Choice of biaxial strain in the (0001) plane for a required volume per atom in BN (wurtzite)

The volume per atom of BN (wurtzite) depends on the biaxial strain in the (0001) plane. Target: 6.21 Å³, tolerance 0.03 Å³. Each run is a PBE calculation in GPAW. The calculations cover -2.4, -1.2, 0, +1.2 and +2.4 %. No other settings are available.

We begin at 0 % and get 5.96 Å³. The last result was too low. The next step follows because stretching a crystal usually gives it more volume. It is +1.2 %, which gives 6.09 Å³. By a straight line through the last two results, the target lies at about +2.3 %. Closest setting: +2.4 %. It gives 6.23 Å³. The target was 6.21 Å³. This result is within the tolerance, so the search stops.